Screening crystals of space group F222 for a chosen value of the maximum zone-centre phonon frequency without LO shift

Calculations with SevenNet-l3i5 in SevenNet are used, one candidate at a time, to find which of 8 crystals of space group F222 has a maximum zone-centre phonon frequency without LO shift of 332.41 cm⁻¹ to within 6.00 cm⁻¹. For each candidate, the mean nearest-neighbour distance is already known from earlier calculations and is given in the following table.

```
candidate   mean nearest-neighbour distance (Å)
ScTaGe4                                    2.73
MoSiGe                                     2.57
TiTaSi2Ge2                                 2.61
TiVSi4                                     2.51
TiPdSi                                     2.65
TiWSi2Ge2                                  2.58
Cd2NiAuPb2                                 2.89
VAlCu4O6                                   2.00
```

For crystals of space group F222, earlier results indicate that a larger mean nearest-neighbour distance usually comes with a lower maximum zone-centre phonon frequency without LO shift. The search uses this as a guide.

A first calculation for Cd2NiAuPb2 yields 181.32 cm⁻¹.

To bring the value up, the next candidate is MoSiGe, whose mean nearest-neighbour distance is smaller at 2.57 Å. The result is 323.93 cm⁻¹.

The result is too low, so the next candidate should have a smaller mean nearest-neighbour distance: TiVSi4, at 2.51 Å, which gives 446.55 cm⁻¹.

Taken together, the three runs narrow the expected mean nearest-neighbour distance of the wanted crystal to the range between 2.51 Å and 2.57 Å, with 332.41 cm⁻¹ as the aim. None of the candidates not yet tried lies in that range, so the search stops here. The closest value obtained was 323.93 cm⁻¹, for MoSiGe.